## Films that contain sulfur: which one has the wanted ionisation energy

We look for an ionisation energy of 5.318 eV, within 0.040 eV, among 12 films that contain sulfur. One crystal is calculated at a time. The method is PBE, and the program is VASP. Previously calculated values of the band gap are shown below. Each row is one candidate.

```
candidate	crystal structure	film	band gap (eV)
SnSeS(110)	Imma	8.1 Å	0.67
ScAgS2(11-20)	R3m	7.5 Å	1.80
CuSbS2(010)	Pnma	9.6 Å	0.72
BiSI(010)	Pnma	8.3 Å	2.15
Cd3Te2S(100)	I-4m2	6.8 Å	1.19
SnS(010)	Pnma	4.0 Å	1.26
Zn5SeS4(11-20)	R3m	5.8 Å	2.31
LiAlS2(11-20)	R3m	3.8 Å	3.54
BeCd2Se2S(010)	Imm2	12.3 Å	1.36
Zn2CdS3(100)	I-4m2	5.9 Å	1.97
V4GaS8(001)	F-43m	4.9 Å	0.15
AlCuS2(110)	I-42d	9.4 Å	1.51
```

Earlier results for films that contain sulfur show a trend. Those with a larger band gap mostly have a higher ionisation energy. This trend guides the choice of candidates.

The search starts with BiSI(010). The result is 5.968 eV. The value exceeds the target. The search moves to a smaller band gap. CuSbS2(010) has 0.72 eV and gives 5.028 eV. By a straight line through the last two results, the target lies near a band gap of 1.16 eV. The next candidate is Cd3Te2S(100), with 1.19 eV. It gives 5.295 eV. This crystal reaches 5.318 eV within the tolerance. The search stops here.